Biaxial strain in the (001) plane needed for Zn5TeS4 (I-4m2) to reach a target band gap

The task was to find the biaxial strain in the (001) plane at which the band gap of Zn5TeS4 (I-4m2) reached 1.068 eV, within 0.008 eV. This was determined with PBEsol calculations in VASP. Runs were restricted to 0, +0.5, +1 and +1.5 %.

A first calculation at 0 % returned 1.016 eV. The search started from an end setting, where the value was found to be too low. This left settings on one side only. +0.5 % followed and yielded 1.053 eV.

The result moved toward the target without reaching it. The search continued to +1 %, which gave 1.093 eV. The search ended without a match. +0.5 % and +1 % were adjacent settings whose results bracketed 1.068 eV, yet both fell outside the tolerance. +0.5 % came closest at 1.053 eV, and a straight line between the two results reached the target at roughly +0.69 %.